# Screening crystals that contain selenium for a target density

This section searches 11 crystals that contain selenium for a density of 6.313 g/cm³, with a tolerance of 0.200 g/cm³. The density is calculated for each candidate in turn, with PBE in Quantum ESPRESSO 7.5. The mean atomic mass of each candidate is already known and is listed below:

```
candidate     structure  mean atomic mass (u)
Pb2TeSe          P4/mmm                155.24
K3AgSe2O8         P-3m1                 36.51
Mn2TeSe            P3m1                 79.11
VGaCu4Se8            C2                 71.90
Mn2TeSe           P-6m2                 79.11
Cd5HgTe2SeS3         Pm                 99.42
Be4Se3S           P-43m                 38.13
ZrHfNb2Se8         P2/m                 90.61
Cd5Te3Se2            Cm                110.28
NiPdTeSe           P3m1                 92.92
NaHf2CuSe5         Cmcm                 93.15
```

For crystals that contain selenium, earlier results suggest that the density is mostly higher where the mean atomic mass is higher. The choice of candidates follows this trend. The calculation for VGaCu4Se8, the first candidate, gives 5.220 g/cm³. That is too low, so a crystal with a higher mean atomic mass comes next: NaHf2CuSe5, whose mean atomic mass is 93.15 u. It gives 6.333 g/cm³. That matches the target of 6.313 g/cm³, and the search stops with this crystal.